**Strain along [010] under uniaxial stress and the transverse strain of Fe3Co (Cmmm)**

Problem: determine the strain along [010] under uniaxial stress that gives Fe3Co (Cmmm) a transverse strain of -0.8 % ± 0.1 %. Method: MEAM, as run in LAMMPS. Only the settings -3, -1.5, +1.5 and +3 % can be computed.

At +1.5 %, the starting point, the result is -0.4 %. The current value is too high, and a crystal that is stretched in one direction usually shrinks across it. Accordingly, +3 % is chosen next. It gives -0.8 %. The target is reached within the tolerance after two runs, and the search ends here.